The question is which of 13 films that contain strontium has an ionisation energy of 6.307 eV, within 0.200 eV. The ionisation energy is calculated with HSE06 in the unnamed plane-wave code, one candidate at a time.

For each candidate, the band gap had already been calculated. These values are as follows.

| candidate | crystal structure | film | band gap (eV) |
|---|---|---|---|
| SrB2C2(101) | I4/mcm | 8.9 Å | 1.1 |
| SrGeF6(110) | Fm-3m | 14.9 Å | 7.0 |
| SrCoGe2O6(001) | C2/c | 10.5 Å | 3.7 |
| SrN6(010) | Fddd | 14.4 Å | 4.7 |
| SrAgBiSe3(010) | P2_1/m | 8.4 Å | 2.0 |
| SrS3(010) | Aea2 | 4.0 Å | 2.6 |
| SrW2O6(010) | C2/m | 17.6 Å | 2.6 |
| Sr2TiO4(100) | I4/mmm | 9.7 Å | 3.3 |
| SrZnO2(010) | Pnma | 6.6 Å | 3.1 |
| SrTa2O6(11-20) | P-31m | 10.6 Å | 5.9 |
| SrAlGaS4(100) | P4/nbm | 11.0 Å | 4.0 |
| SrCa4O5(010) | C2/m | 6.8 Å | 3.3 |
| SrMg2As2(11-20) | P-3m1 | 17.6 Å | 2.0 |

Earlier results for films that contain strontium show that those with a larger band gap mostly have a higher ionisation energy, and this trend guided the choice.

The search begins with SrGeF6(110), which gives 9.509 eV. As the value is above the target, SrCoGe2O6(001) is chosen next for its smaller band gap of 3.7 eV, and it gives 6.216 eV. This crystal is therefore the one that was sought, and the search ended there.